# KSn3P3 (Pnma): finding the share of Sn replaced by Si that gives a chosen lattice parameter b

At what share of Sn replaced by Si does the lattice parameter b of KSn3P3 (Pnma) reach 3.6790 Å, within 0.0200 Å? Calculations with PBE in VASP answer this question. Only the settings 0, 33.3, 58.3, 75 and 100 % can be computed.

At 58.3 %, the calculation yields 3.7296 Å.

With the value above the target, a probe at 75 % follows. It returns 3.6661 Å.

This lies within the tolerance. The search ends here.